Which of 8 crystals that contain indium reaches a mean nearest-neighbour distance of 2.811 Å within 0.020 Å? We answer this by calculating each candidate in turn with optB88-vdW in VASP 6.6.1.

The known mean atomic mass of all candidates appears in the table below.

```json
[
  {"candidate": "KIn9Co2 (P6/mmm)", "mean atomic mass (u)": 99.2},
  {"candidate": "AlInCu2Te4 (I-4)", "mean atomic mass (u)": 97.4},
  {"candidate": "InAg5 (P-62m)", "mean atomic mass (u)": 109.0},
  {"candidate": "In2AsP (P-4m2)", "mean atomic mass (u)": 83.9},
  {"candidate": "AlIn2BN4 (Cm)", "mean atomic mass (u)": 40.4},
  {"candidate": "In4PN3 (P-43m)", "mean atomic mass (u)": 66.5},
  {"candidate": "ScInHgC2 (P-4m2)", "mean atomic mass (u)": 76.9},
  {"candidate": "InAs (wurtzite)", "mean atomic mass (u)": 94.9}
]
```

Among crystals that contain indium, a higher mean atomic mass mostly goes with a larger mean nearest-neighbour distance, according to earlier results. The search uses this to pick the next candidate.

We begin with InAg5, which gives 2.949 Å. Too high. The next candidate, KIn9Co2, has a lower mean atomic mass (99.2 u) and yields 2.818 Å. This crystal meets 2.811 Å, and the search concludes.